Searching films that contain calcium for a wanted ionisation energy

The question is which of 10 films that contain calcium has an ionisation energy of 4.8 eV, within 0.1 eV. It is answered by calculating the ionisation energy of the candidates one by one, with r2SCAN in VASP 6.6.1. A different method, PBEsol, had been used to relax the crystal structures before these calculations were made.

Before the search is started, the known values of band gap for the candidates are listed, taken from earlier calculations.

\begin{tabular}{lrrr}
\hline
candidate & crystal structure & film & band gap (eV) \\
\hline
CaSe(001) & rock salt & 14.7 Å & 2.548 \\
Ba2Ca3Cl10(001) & – & 10 Å, Ba at the surface & 4.920 \\
CaBrCl(111) & – & 8 Å, Br at the surface & 5.514 \\
CaZn2SbAs(11-20) & P3m1 & 4.3 Å & 1.792 \\
CaTiO3(001) & Pnma & 5.3 Å & 3.485 \\
CaLiP(10-10) & P-62m & 18.0 Å & 1.312 \\
CaMgSi(010) & Pnma & 6.6 Å & 0.200 \\
Ca2SnO4(100) & Pbam & 8.6 Å & 2.118 \\
CaClF(111) & – & 8 Å, F at the surface & 5.460 \\
CaTe(001) & rock salt & 9.4 Å & 2.130 \\
\hline
\end{tabular}

For films that contain calcium, the band gap and the ionisation energy have mostly risen together in earlier results: a larger band gap went with a higher ionisation energy. The next candidate is chosen on this basis. The calculation is first made for CaSe(001), giving 5.0 eV. The result lies above the target. For this reason Ca2SnO4(100) is taken next, as its band gap is smaller (2.118 eV). A value of 5.9 eV is obtained. For Ca2SnO4(100), the result moved away from the target rather than towards it. It can be seen that band gap is not the only thing that matters. The search is therefore carried on. A smaller band gap should bring the value down, so CaMgSi(010) is chosen, with 0.200 eV. Its result is 3.7 eV. A linear estimate from the last two results gives a band gap of about 1.159 eV for the target. Among those left, CaLiP(10-10) is nearest with 1.312 eV. It gives 2.9 eV. The rule of thumb does not hold for CaLiP(10-10): its result has moved away from the target. Other factors besides band gap must play a part, and the search is continued. A larger band gap should bring the value up, so CaZn2SbAs(11-20) is chosen, with 1.792 eV. Its result is 4.8 eV. The target, 4.8 eV, is met within the tolerance, so the search ends with this crystal after five runs.